**Search among crystals of three elements for a given effective electron mass**

We search 15 crystals of three elements for an effective electron mass of 1.218 mₑ, within 0.020 mₑ. One candidate is calculated at a time, with HSE06 in VASP 6.6.1. Below is the band gap for each candidate. These values come from earlier calculations.

```
candidate     structure  band gap (eV)
SnSiO3              R3m          1.838
Ti3SiO8            P3m1          5.106
AlInP2             P3m1          2.205
ZnSiN2           Pna2_1          4.836
Ga2GeS            I-42d          1.488
ZnSiP2            I-42d          2.026
CsNa2Sb         Heusler          1.249
HgPbS2            P-4m2          1.220
TiZnO3           I4/mcm          3.141
ZnSnO3              R3c          3.151
TaIrSi     half-Heusler          1.487
Be4SO3            P-43m          3.991
ZnBeS2            I-42d          4.153
ZnGeSb2           I-42d          0.489
Ga2GeSe           I-42d          1.124
```

The search relies on a rule for crystals of three elements. From earlier results, those with a larger band gap mostly show a larger effective electron mass.

First we calculate HgPbS2. The effective electron mass is 0.286 mₑ. Below the target, so we move to a larger band gap. ZnSiN2 has 4.836 eV and gives 0.348 mₑ. This is too low. So a crystal with a larger band gap is next: Ti3SiO8, with 5.106 eV. It gives 1.230 mₑ. Result: Ti3SiO8, with 1.230 mₑ. This meets the target of 1.218 mₑ.